The question is which of 11 crystals of three elements has a Debye temperature of 489.1 K, within 20.0 K. The Debye temperature is calculated for one candidate at a time with PET-OMat-S in UPET. From earlier calculations, mean nearest-neighbour distance is available for every candidate and is given in the table below.

| candidate | mean nearest-neighbour distance (Å) |
|---|---|
| CuAgPt (half-Heusler) | 2.55 |
| ZrWN2 (P-3m1) | 2.23 |
| ZrGe5Pb4 (I-4) | 2.74 |
| TaW2N3 (R32) | 2.21 |
| VCrTe3 (R-3) | 2.74 |
| PdPtGe (Pm) | 2.53 |
| AlCoCu2 (R-3m) | 2.55 |
| HfTa2C3 (I4/mmm) | 2.24 |
| AlB4P5 (Cm) | 2.01 |
| HfNbSi2 (Pmmm) | 2.66 |
| GaFe2N3 (Imm2) | 1.86 |

Among crystals of three elements, Debye temperature mostly falls as mean nearest-neighbour distance rises according to earlier results. This trend was used to pick the next candidate.

1. A first calculation for CuAgPt yields 175.1 K.
2. As the result is below the target, TaW2N3 was chosen next for its smaller mean nearest-neighbour distance (2.21 Å). This gives 496.0 K.

The search is complete: TaW2N3 gives 496.0 K, after two runs in total.